The aim is to find the strain along [1-100] under uniaxial stress that gives CrMo3N4 (P-3m1) a density of 8.601 g/cm³, within 0.007 g/cm³. This is worked out with a series of calculations using r2SCAN in the unnamed code. The possible settings are -1.6, -0.8, 0, +0.8 and +1.6 %. Runs at other values are not an option.

We start at 0 % and get 8.655 g/cm³. Physics gives a clear hint here, since stretching a crystal usually lowers its density. As the value so far is too high, the next step is +1.6 %, which yields 8.582 g/cm³. Since the runs at 0 % and +1.6 % bracket the target, we try +0.8 %, which lies between them, and get 8.618 g/cm³. The search ends without a match. Settings +0.8 % and +1.6 % sit next to each other and bracket the target of 8.601 g/cm³, but both results miss it by more than the tolerance. Of the two, +0.8 % comes closer, with 8.618 g/cm³. Drawing a straight line between them puts the target at roughly +1.18 %.